Matching a required ionisation energy within single layers

To find an ionisation energy of 8.2 eV within 0.1 eV among 16 single layers, the candidates are calculated one by one with WC in Quantum ESPRESSO.

Earlier calculations provide the band gap for all candidates. These values are collected below.

\begin{tabular}{lr}
\hline
candidate & band gap (eV) \\
\hline
InI3 & 1.8 \\
InBr3 & 3.0 \\
ZnCl2 & 4.6 \\
MgCl2 & 6.0 \\
GeS & 1.3 \\
Al2SeS & 2.0 \\
Bi2Se3 & 0.8 \\
GeO & 2.1 \\
GaTe & 1.5 \\
PbO & 2.7 \\
Mo3Te4Se2 & 1.3 \\
Mo3Te2Se4 & 1.4 \\
AlBN2 & 3.4 \\
BiAsTe2Se & 0.7 \\
WMoSe4 & 1.5 \\
PtTe2 & 0.7 \\
\hline
\end{tabular}

For single layers, earlier results indicate that the band gap and the ionisation energy mostly rise together: a larger band gap tends to accompany a higher ionisation energy. The choice of candidates follows this. The first candidate is PbO, with an ionisation energy of 4.8 eV. Because the result is too low, MgCl2 is calculated next. Its band gap of 6.0 eV is larger, and it yields 8.2 eV. This is the crystal that was looked for, and the search ends.